We look for the thickness of a film with (11-20) faces that brings the mean nearest-neighbour distance of GeTe (R3m) to 2.75 Å, within 0.01 Å, using PET-OMAD-S calculations in UPET 0.3.1. The accessible settings are limited to 4.2, 8.3, 12.5 and 16.6 Å.

The search starts at 8.3 Å, which gives 2.78 Å. Since the value is too high and the direction is not yet known, the next run is at 16.6 Å. It gives 2.80 Å. That step went the wrong way. At 4.2 Å, on the other side, the result is 2.75 Å. At 4.2 Å the value is 2.75 Å, which meets the target of 2.75 Å. The search took three runs.